Using VASP 6.6.1 and PBEsol, we sought the strain along [001] under uniaxial stress at which the density of PbTiO3 (P4mm) comes to 8.02 g/cm³, with a tolerance of 0.01 g/cm³. The possible settings are -3.6, -2.4, -1.2 and 0 %, and no others.

At 0 %, the starting value is 8.00 g/cm³. -2.4 % is run next, because the value is too low and stretching a crystal usually lowers its density. It gives 8.11 g/cm³.

The target lies between the results at -2.4 % and 0 %, so the next run is at -1.2 %. It gives 8.05 g/cm³. The target of 8.02 g/cm³ falls between the results for -1.2 % and 0 %, two adjacent settings, and neither result is within tolerance. So no setting fits. The closest is 0 % (8.00 g/cm³), and a straight line between the two meets the target at roughly -0.5 %.

The table lists every run above in order.

```
strain (%)  density (g/cm³)
0                      8.00
-2.4                   8.11
-1.2                   8.05
```